## Adjusting the biaxial strain in the (001) plane until CsCdF3 (cubic perovskite) has the wanted mean nearest-neighbour distance

You want to know what biaxial strain in the (001) plane brings the mean nearest-neighbour distance of CsCdF3 (cubic perovskite) to 2.4091 Å, give or take 0.0030 Å. I find out with PBEsol in Quantum ESPRESSO 7.5. I can run the calculations at -1, 0, +1 and +2 % and at no other settings.

At +2 %, the first run comes out at 2.4270 Å.
So far the value comes out too high. I choose 0 % next because stretching a crystal usually moves its atoms apart, and it gives 2.4184 Å.
The last step goes the right way but not far enough, so I move on to -1 %. It gives 2.4019 Å.
Although 2.4091 Å falls between the results for the neighbouring settings -1 % and 0 %, neither of them comes within the tolerance, so the search ends without a match. Of the two, -1 % comes closest with 2.4019 Å, and interpolating linearly between them puts the target near -0.6 %.